Question: which of 8 crystals of space group I4/mmm has a bulk modulus of 93 GPa, within 6 GPa? Bulk modulus was calculated one candidate at a time with PBEsol in SIESTA.

For reference, here is the volume per atom of every candidate, taken from earlier calculations:

| candidate | volume per atom (Å³) |
|---|---|
| Na4LiBr5 | 25.063 |
| Sr2SiO4 | 11.967 |
| K2ZnH4 | 14.041 |
| Li4AgCl5 | 17.805 |
| Na4LiH5 | 12.774 |
| K2CdH4 | 15.956 |
| Au3Pd5 | 15.455 |
| Sc2GaInN4 | 11.286 |

In crystals of space group I4/mmm, the volume per atom and bulk modulus have mostly moved in opposite directions in earlier results: a larger volume per atom, a lower bulk modulus. That is used to pick the next candidate.

First candidate: Sr2SiO4, with a bulk modulus of 139 GPa.

Above target, so the next candidate has a larger volume per atom: K2ZnH4 at 14.041 Å³. It gives 26 GPa.

Fitting a line through the last two results gives a volume per atom of roughly 12.811 Å³. Of the remaining crystals, Na4LiH5 comes closest with 12.774 Å³, and gives 26 GPa.

Result after three runs: no hit. Based on the values so far and the search rule, the crystal being sought should have a volume per atom between 11.967 Å³ and 12.774 Å³, but none of the untried candidates falls in that range. Closest was Sr2SiO4 at 139 GPa.